**Which pressure brings TaNb2N3 (C2/m) to the wanted lattice parameter b**

At which pressure does TaNb2N3 (C2/m) reach a lattice parameter b of 3.0798 Å, within 0.0020 Å? I worked this out with r2SCAN calculations in VASP 6.6.1. Only 0, 5, 10 and 15 GPa are available as settings for these runs.

Starting at 10 GPa, the calculation gave 3.0643 Å. With the current value too low, and given that pressure usually shortens the lattice parameters, the sensible next step was 5 GPa. It produced 3.0790 Å. Since that falls inside the tolerance, no further runs were needed. In total it took two runs.